## Pressure needed for a chosen phonon-limited resistivity at 300 K in CoSi2 (fluorite)

This search uses PBEsol in the unnamed code to find out at which pressure the phonon-limited resistivity at 300 K of CoSi2 (fluorite) comes to 7.42 μΩ cm, within 0.10 μΩ cm. Runs can be done only at 0, 5, 10, 15 and 20 GPa, and at no other settings.

First up is 0 GPa, giving 9.08 μΩ cm. Run one used an extreme setting, and its value was too high. That leaves settings on one side only, and 5 GPa comes next, giving 8.38 μΩ cm.

By a linear estimate from the last two points, the target sits at about 11.9 GPa. The run at 10 GPa, the closest available, gives 7.82 μΩ cm. Drawing a straight line through the last two results puts the target near 13.6 GPa. We run the nearest available setting, 15 GPa, and get 7.36 μΩ cm. That is within tolerance of the target, so the search stops here after four runs.